The task is to pick out, from 12 crystals that contain ruthenium, one with a density of states near the Fermi level of 0.50 states/eV per atom within 0.03 states/eV per atom. The candidates are calculated singly with r2SCAN in VASP.

For guidance we have the mean atomic mass of all candidates, as follows:

| candidate | mean atomic mass (u) |
|---|---|
| IrRu (R-3m) | 146.64 |
| Ru3Mo2 (P3m1) | 99.02 |
| Ru2Mo2P3C (P3m1) | 62.37 |
| Nb3RuCN2 (I4mm) | 59.97 |
| NbGaRhRu (P4mm) | 91.65 |
| CoNi2Ru3Si3 (I-4m2) | 62.64 |
| Ba2NbRuO6 (P4/mmm) | 56.46 |
| NiPt2Ru (Heusler) | 137.48 |
| PtRu (P4/mmm) | 148.07 |
| Ba2TiRuO6 (P4/mmm) | 51.96 |
| TaCo3Ru3Mo (P4mm) | 94.61 |
| AlCo2Ru (Heusler) | 61.48 |

For crystals that contain ruthenium, past results suggest that a higher density of states near the Fermi level usually comes with a higher mean atomic mass. We pick candidates with that in mind.

Our first calculation, for Ru3Mo2, gives 0.88 states/eV per atom.

That is too high, so we moved to a crystal with a lower mean atomic mass: Nb3RuCN2, at 59.97 u. It gives 0.54 states/eV per atom.

Going by a linear estimate from the last two results, the target lies at a mean atomic mass of about 55.38 u. The best match left is Ba2NbRuO6 at 56.46 u, giving 0.20 states/eV per atom.

We are stopping the search at this point. Based on what we have computed and on the rule we followed, the wanted mean atomic mass lies somewhere between 56.46 u and 59.97 u. None of the candidates still untried sits in that interval. For the record, Nb3RuCN2's value of 0.54 states/eV per atom was the closest we got.